The target is a band gap of 5.9 eV, within 0.2 eV, among 11 crystals of space group P2/m. Each candidate's band gap is calculated in turn with GLLB-SC in GPAW. The structures used here were relaxed beforehand with PBE. The mean atomic mass of each candidate is already known and is listed below.

```
candidate     mean atomic mass (u)
SiGe3O8                      31.16
SrCaLi8B4O12                 16.09
ScAlIn2N4                    44.70
Ti3SiO8                      24.97
ZnSnPb6Te8                  153.01
MgSnPb4Se4S2                112.65
Si3GeO8                      23.74
SrMgZnN2                     41.06
Li6BrF5                      18.04
TaNbO5                       50.55
ZnCdPb6Se8                  128.30
```

In earlier results for crystals of space group P2/m, the band gap was mostly smaller where the mean atomic mass was higher. I took this as the guide for the search.

The search begins with ScAlIn2N4, whose band gap is 1.9 eV. Since the value is too low, the next choice is SrCaLi8B4O12, whose mean atomic mass is lower at 16.09 u. The result is 8.4 eV. The linear estimate from the last two results is a mean atomic mass of about 27.09 u. The closest remaining candidate is Ti3SiO8, at 24.97 u, giving 3.4 eV. A straight line through the last two results puts the target at a mean atomic mass of about 20.53 u. Of those left, Li6BrF5 comes nearest (18.04 u), and it gives 6.0 eV. Li6BrF5 gives 6.0 eV, which meets the target. The search took four runs.